Share of Hf replaced by Zr and the lattice parameter c of Hf2S (P6_3/mmc)

This search looked for the share of Hf replaced by Zr that brought the lattice parameter c of Hf2S (P6_3/mmc) to 11.9301 Å, within 0.0100 Å, using r2SCAN calculations in VASP. The settings open to the runs were limited to 0, 37.5, 50, 87.5 and 100 %.

The first run, at 0 %, gave 11.7234 Å. Because the first run had already used an extreme setting and its value was too low, the search could only move in one direction. The next run used 37.5 %, which gave 11.7928 Å. The last step went the right way but not far enough, so the next run was at 50 %, further on. It gave 11.8160 Å. The step had been in the right direction but too short. A run at 100 %, further along, gave 11.9279 Å. That value was close enough to 11.9301 Å, and the search stopped there, having taken four runs.

All runs described above are listed below in the order in which they were carried out.

| share replaced (%) | c (Å) |
|---|---|
| 0 | 11.7234 |
| 37.5 | 11.7928 |
| 50 | 11.8160 |
| 100 | 11.9279 |